We look among 12 films that contain oxygen for one whose electron affinity equals 3.22 eV to within 0.10 eV. Each candidate in turn receives a PBEsol calculation in SIESTA. Before these calculations, we relax the crystal structures with PBE. The starting point is the band gap of each candidate, which earlier calculations supply as follows.

<table>
<tr><th>candidate</th><th>crystal structure</th><th>film</th><th>band gap (eV)</th></tr>
<tr><td>Sc2Si2O7(110)</td><td>C2/m</td><td>10.3 Å</td><td>3.997</td></tr>
<tr><td>In2O3(010)</td><td>Pbcn</td><td>5.6 Å</td><td>0.552</td></tr>
<tr><td>HfGeO4(001)</td><td>I4_1/a</td><td>8.0 Å</td><td>3.391</td></tr>
<tr><td>SiGeO4(100)</td><td>P-42_1m</td><td>8.7 Å</td><td>2.605</td></tr>
<tr><td>TiO2(010)</td><td>Pbca</td><td>13.9 Å</td><td>2.195</td></tr>
<tr><td>Sc2TaNbO8(010)</td><td>Cmmm</td><td>10.4 Å</td><td>1.841</td></tr>
<tr><td>CaWO4(001)</td><td>I4_1/a</td><td>5.8 Å</td><td>4.129</td></tr>
<tr><td>Y2HfO5(001)</td><td>Cmcm</td><td>16.3 Å</td><td>3.599</td></tr>
<tr><td>HfO2(001)</td><td>Pbca</td><td>15.3 Å</td><td>3.601</td></tr>
<tr><td>BaMnO3(11-20)</td><td>P6_3/mmc</td><td>5.8 Å</td><td>0.294</td></tr>
<tr><td>AlGaO3(100)</td><td>C2/m</td><td>17.7 Å</td><td>2.858</td></tr>
<tr><td>KSbO3(11-20)</td><td>R-3</td><td>5.5 Å</td><td>2.350</td></tr>
</table>

The choice of the next candidate follows a trend seen in earlier results for films that contain oxygen: a larger band gap mostly comes with a smaller electron affinity. The first candidate is KSbO3(11-20), and its electron affinity comes out as 3.50 eV. The value lies above the target. We therefore choose SiGeO4(100), with a larger band gap of 2.605 eV, and obtain 5.61 eV. Contrary to the rule of thumb, SiGeO4(100) takes us further from the target. The band gap alone does not decide the outcome, and the search goes on. Since the result exceeds the target, the next candidate has a larger band gap. We take CaWO4(001) (4.129 eV) and find 3.24 eV. This crystal matches the target 3.22 eV and ends the search after three runs.